# HfVCoSi2 (I-4m2): adjusting biaxial strain in the (001) plane to reach a required in-plane stress

In this example, runs with PBEsol in VASP 6.6.1 are made at different settings of biaxial strain in the (001) plane until the in-plane stress of HfVCoSi2 (I-4m2) lies within 0.2 GPa of 1.2 GPa. Runs can be carried out at -1, -0.5, +0.5 and +1 %, and at no other setting.

The search starts at −1 %. The result there is −2.7 GPa. So far the value is too low. It is known that more stretching needs more tensile stress. The search therefore moves to −0.5 %, with the result −1.3 GPa.

A linear estimate gives about +0.39 %. The next run uses the nearest available setting, +0.5 %, and yields 1.2 GPa. This agrees with the target of 1.2 GPa to within the tolerance, which ends the search after three runs.